## PbTe (rock salt): adjusting pressure to reach a prescribed lattice parameter a

This search seeks the pressure for which PbTe (rock salt) has a lattice parameter a of 6.4510 Å, with a tolerance of 0.0100 Å. Each run is an r2SCAN calculation performed in GPAW. Within this study, a crystal can be evaluated at 0, 1.5, 3 and 6 GPa only.

The first run, at 3 GPa, gives 6.3903 Å. The result up to this point is too low. Given that pressure usually shortens the lattice parameters, the setting 1.5 GPa is examined next. It gives 6.4519 Å. With 6.4519 Å at 1.5 GPa, the target of 6.4510 Å is met. The search required two runs.